We search 13 point defects in crystals that contain palladium for a change in volume per atom of −0.564 %, allowing a tolerance of 0.080 %. Each candidate is treated individually with the chgnet package at the CHGNet 0.3.0 level.

For each candidate, the distance to the site's neighbours has been determined in earlier calculations. These values are collected below.

| candidate | crystal structure | defect | mean distance to neighbours (Å) |
|---|---|---|---|
| CaPd2Ge2 | I4/mmm | 25% Ga | 2.5486 |
| PdS | P4_2/m | Fe-doped, cell of 32 atoms | 2.2794 |
| PdPb2 | I4/mcm | 12.5% Pt | 2.9893 |
| Fe2NiPd | P4/mmm | 25% Co | 2.6062 |
| CoPdO2 | R-3m | 25% Fe | 1.9805 |
| PdSe2 | Pa-3 | Co-doped, cell of 24 atoms | 2.4503 |
| CeMgPd | P-62m | 11.1% Sr | 3.3400 |
| PdIr2W | P-6m2 | Pt-doped, +0.75% biaxial strain in the (0001) plane, cell of 36 atoms | 2.7857 |
| LiMgPdSn | F-43m | 25% In | 2.8428 |
| HfPdSi | Pnma | 25% As | 2.7201 |
| InPd | P4/mmm | 12.5% Hg, +1% biaxial strain in the (001) plane | 2.9885 |
| PdPt3Si2Ge2 | Pm | 12.5% Al | 2.7518 |
| SrPdAs | P6_3/mmc | Co-doped, cell of 24 atoms | 2.3584 |

Earlier results for point defects in crystals that contain palladium show that those with a larger distance to the site's neighbours mostly also have a larger change in volume per atom. This tendency guides the choice of candidates.

We begin with CaPd2Ge2 with 25% Ga, for which the change in volume per atom comes out as 0.266 %. The result being too high, the search proceeds to Co-doped SrPdAs, whose distance to the site's neighbours of 2.3584 Å is smaller. It returns −0.630 %. This identifies the crystal sought, and no further candidates need to be examined.